**Crystals of space group Im-3m with a specified density**

The task is to find, among 9 crystals of space group Im-3m, one with a density within 0.4 g/cm³ of 12.9 g/cm³. Each candidate requires a separate PET-OMat-S calculation in UPET 0.3.1. The mean atomic mass of each candidate is already known and is listed below.

```json
[
  {"candidate": "Si3Bi", "mean atomic mass (u)": 73.31},
  {"candidate": "Ta3Mo5", "mean atomic mass (u)": 127.82},
  {"candidate": "Mn3Fe5", "mean atomic mass (u)": 55.50},
  {"candidate": "Li4Pt", "mean atomic mass (u)": 44.57},
  {"candidate": "Ag5W3", "mean atomic mass (u)": 136.36},
  {"candidate": "Al3Ni4Sn", "mean atomic mass (u)": 54.30},
  {"candidate": "Mg7Pd3", "mean atomic mass (u)": 48.94},
  {"candidate": "Fe4Co3Ni", "mean atomic mass (u)": 57.36},
  {"candidate": "Y3Mg4Sc", "mean atomic mass (u)": 51.11}
]
```

In earlier results for crystals of space group Im-3m, the density mostly rises with the mean atomic mass: a higher mean atomic mass goes with a higher density. The candidates are chosen accordingly.

The first run, on Al3Ni4Sn, yields 6.9 g/cm³.

The value is below the target, which calls for a higher mean atomic mass. Ta3Mo5, at 127.82 u, gives 12.8 g/cm³.

The tolerance is met, and this crystal is the one looked for. The search took two runs.